Target: a bulk modulus of 143 GPa, within 7 GPa. Candidates: 12 crystals of three elements. Each is calculated in turn with SevenNet-l3i5 in SevenNet. Each candidate's mean nearest-neighbour distance is already known from earlier calculations, as listed below.

| candidate | mean nearest-neighbour distance (Å) |
|---|---|
| V6FePd (Pm-3) | 2.375 |
| KHgCl3 (cubic perovskite) | 2.892 |
| RuMoSi (half-Heusler) | 2.502 |
| Y2ZnPt (P4/mmm) | 3.056 |
| SrSnF4 (R-3m) | 2.519 |
| FeCo12Ir (R-3) | 2.466 |
| BaHgS2 (R-3m) | 2.549 |
| Mn2GaB2 (Cmmm) | 2.022 |
| FeRu2Pb (Heusler) | 2.721 |
| Ga3In4As7 (R3m) | 2.567 |
| Sn2SN2 (Immm) | 2.280 |
| MnCoNi6 (Pmm2) | 2.464 |

Among crystals of three elements, a larger mean nearest-neighbour distance has mostly gone with a lower bulk modulus in earlier results. The choice follows this trend. First: Y2ZnPt. Result: 83 GPa. Too low. Next comes KHgCl3, with a smaller mean nearest-neighbour distance of 2.892 Å. Result: 27 GPa. The result of KHgCl3 is further from the target, not closer. So more than the mean nearest-neighbour distance is at work. The search goes on. Since the value is too low, FeCo12Ir is tried next for its smaller mean nearest-neighbour distance of 2.466 Å. It gives 140 GPa. This is the crystal that was looked for, so the search ends.